The aim is to find the biaxial strain in the (001) plane at which Zn2TeSe (P-4m2) has a density of 5.767 g/cm³ (within 0.009 g/cm³), using PBEsol calculations carried out with Quantum ESPRESSO 7.5. Only the settings -3.6, -2.4, -1.2 and 0 % were accessible in the calculations.

Starting at 0 %, the calculation yields 5.585 g/cm³.

Given that stretching a crystal usually lowers its density, and that the value so far is too low, the next setting is -2.4 %. It gives 5.705 g/cm³.

Joining the last two runs by a straight line gives an estimate of about -3.6 %, and the closest setting that can be used, -3.6 %, gives 5.771 g/cm³.

Since this is within the tolerance, no further runs are needed, and the search is complete after three runs.